## How the thickness of a film with (11-20) faces must be set to reach the wanted band gap in ZnS (P6_3mc)

Problem: at which thickness of a film with (11-20) faces does the band gap of ZnS (P6_3mc) reach 2.480 eV, to within 0.030 eV? This is answered by calculations with PBE in Quantum ESPRESSO 7.5. We may carry out runs at 3.8, 5.8, 7.7 and 9.6 Å and at no intermediate or additional settings.

Starting at 5.8 Å, the calculation gives 2.628 eV. This is too high, and one run does not show which way to go, so a second run is made at 3.8 Å. It gives 2.992 eV.

Reversing direction, at 9.6 Å the result is 2.470 eV. That is close enough to the target, so we stop here.